# Searching crystals of two elements for a desired density

Our target is a density of 4.497 g/cm³, within 0.400 g/cm³, among 16 crystals of two elements. Candidates are calculated one at a time with RPBE in VASP. For guidance we list the known mean atomic mass of each candidate:

```
candidate	mean atomic mass (u)
SnO2 (rutile)	50.24
Mg3Sb (Fm-3m)	48.67
CdSe (wurtzite)	95.69
Mg2Si (antifluorite)	25.56
Al2Au (antifluorite)	83.64
In2Au (antifluorite)	142.20
NiSi2 (fluorite)	38.29
SrBi3 (Cu3Au type)	178.64
Fe2O3 (R-3c)	31.94
TiPd (P4/mmm)	77.14
PbO2 (rutile)	79.73
ZnS (wurtzite)	48.72
WGe (rock salt)	128.24
TaN (WC type)	97.48
BaSn2 (P-3m1)	124.92
TiO2 (P4_2/mnm)	26.62
```

Earlier results for crystals of two elements show that those with a higher mean atomic mass mostly have a higher density, and we use this to guide the choice among them.

For SnO2, the first candidate, we obtain 6.462 g/cm³. Since the value is too high, the next candidate should have a lower mean atomic mass. We chose Mg2Si, with 25.56 u, and found 1.933 g/cm³. From a linear estimate based on the last two results, the target corresponds to a mean atomic mass near 39.53 u. The closest remaining candidate is NiSi2 (38.29 u), which yields 4.634 g/cm³. This is close enough to 4.497 g/cm³ to satisfy the tolerance, and we take this crystal as the result.